The task is to find the share of Ge replaced by Si at which PdWGe (P-62m) has a lattice parameter a of 6.1580 Å, within 0.0100 Å. I use LDA in VASP for the calculations. For this exercise, runs are possible at 0, 33.3, 66.7 and 100 % only.

At 33.3 %, the first result is 6.1927 Å. This is too high, and one run does not tell me which way to go. So I make a second run at 0 %, which gives 6.2251 Å. A straight line through the last two runs reaches the target at about 69 %. The nearest setting available is 66.7 %, and it gives 6.1791 Å. The linear estimate from the last two runs is about 97 %. I use 100 %, the nearest available setting, which gives 6.1264 Å. Neither 66.7 % nor 100 % gives a result within the tolerance, although they are neighbours and 6.1580 Å lies between their results. There is no setting in between to try. The closest is 66.7 %, at 6.1791 Å, and a straight line between the two results suggests about 80 %.